To find the biaxial strain in the (0001) plane that brings the strain normal to the plane of InAg3 (P-3m1) to -0.75 %, within a tolerance of 0.20 %, a sequence of PET-OMat-S calculations was run with UPET 0.3.1. It should be kept in mind that the available settings are limited to -2.4, -1.2, +1.2 and +2.4 %.

The opening run is made at -1.2 % and returns 0.81 %.

The result so far was too high, and since a crystal that is stretched in a plane usually gets thinner across it, the next run used +2.4 %, which gave -1.70 %.

Drawing a straight line through the last two points suggests roughly +1.0 %, so the run is made at the nearest setting, +1.2 %, which yields -0.68 %.

As this result falls within the tolerance around the target of -0.75 %, the search stopped at this point.